We want to find the strain along [001] under uniaxial stress at which BaSrTi2O6 (P4/mmm) has a mean nearest-neighbour distance of 2.136 Å, give or take 0.001 Å. To find it, we run PET-MAD-S 1.6 in UPET 0.3.1. We can only run the calculation at a fixed set of settings, namely -0.8, 0, +0.8 and +1.6 %.

The first run, at -0.8 %, gives 2.121 Å. The value so far is too low. We know that stretching a crystal usually moves its atoms apart, so the next setting should lie on the side that corrects this. That points to 0 %, which gives 2.126 Å. A straight line through the last two results hits the target at roughly +1.60 %. The nearest setting to that is +1.6 %, which gives 2.135 Å. This is close enough to the target of 2.136 Å, and we can stop.